The question is which of 13 crystals that contain gallium has a minimum direct gap within 0.06 eV of 2.11 eV. LDA (VWN) calculations in FLEUR MaX-R8.1 are done for one candidate at a time. The crystal structures had been relaxed with PBEsol before these calculations.

The table lists the mean atomic mass of the candidates, which is already available.

| candidate | mean atomic mass (u) |
|---|---|
| GaAlN2 (P4/mmm) | 31.2 |
| Y2GaInN4 (R3m) | 52.3 |
| Al2GaAs2P (P3m1) | 50.8 |
| GaInCu2O4 (P-3m1) | 47.0 |
| GaCuO2 (R-3m) | 41.3 |
| GaN (wurtzite) | 41.9 |
| GaInO3 (R3c) | 46.5 |
| YAl2GaN4 (P-42m) | 33.6 |
| Sc2GaInS6 (Cm) | 46.7 |
| Al2GaAs3 (I-4m2) | 58.1 |
| Sc2GaInO6 (Cm) | 37.0 |
| Ga3AsP2 (P3m1) | 57.7 |
| ScAlGaInN4 (Imma) | 39.1 |

For crystals that contain gallium, earlier results indicate that the minimum direct gap is mostly smaller when the mean atomic mass is higher. This rule guided the next choice.

GaCuO2 is calculated first. Its minimum direct gap is 1.66 eV. Too low a value calls for a lower mean atomic mass. The next candidate, Sc2GaInO6 with 37.0 u, gives 3.45 eV. A straight line through the last two results puts the target at a mean atomic mass of about 40.2 u. Of the crystals left, ScAlGaInN4 comes nearest, at 39.1 u, and gives 2.06 eV. Since the result agrees with 2.11 eV, this crystal is the one that was looked for.